The aim is to find the biaxial strain in the (001) plane for which TiSi2 (Fddd) has a density of 4.03 g/cm³, to within 0.01 g/cm³. Calculations with PBEsol, carried out in VASP, serve this purpose. For this purpose, computations are limited to the values -2, -1, 0, +1 and +2 %.

The starting point is −1 %, which gives 4.25 g/cm³. It is known that stretching a crystal usually lowers its density. As the value at this stage is too high, the search proceeds to +1 %, which gives 4.10 g/cm³. A straight line through the last two runs reaches the target at about +1.9 %. The nearest available setting is +2 %, which gives 4.03 g/cm³. The value falls within the accepted tolerance, which brings the search to an end after three runs.